We want to find the pressure that brings the band gap of Rb2AgPO4 (P2_1/m) to 2.29 eV, within 0.02 eV. The band gap is calculated with PBEsol, using VASP 6.6.1. The available settings are limited to 0, 3, 6 and 9 GPa, and no runs are possible between or beyond them.

We start at 0 GPa, which gives 2.15 eV. The starting setting sat at the edge of what is available, and the value it produced is too low. That leaves only settings on one side. Running 3 GPa next gives 2.30 eV. That is within the accepted range of the target, so the search finishes here. By interpolation between the runs, the setting for exactly 2.29 eV is about 2.80 GPa.